Finding the biaxial strain in the (100) plane at which In3Au2Pd (Cmmm) reaches a target density

At which biaxial strain in the (100) plane does the density of In3Au2Pd (Cmmm) come to 11.45 g/cm³, within 0.02 g/cm³? This was determined from PBEsol calculations in VASP. Within this study, runs can be made at -3, -2, -1 and 0 % and at no other setting.

Our initial setting of −2 % gives 11.35 g/cm³. At this stage the result was too low. It is known that stretching a crystal usually lowers its density, so −3 % was chosen next, giving 11.45 g/cm³. Since this result is within the tolerance, no further runs were needed. In total, the search took two runs.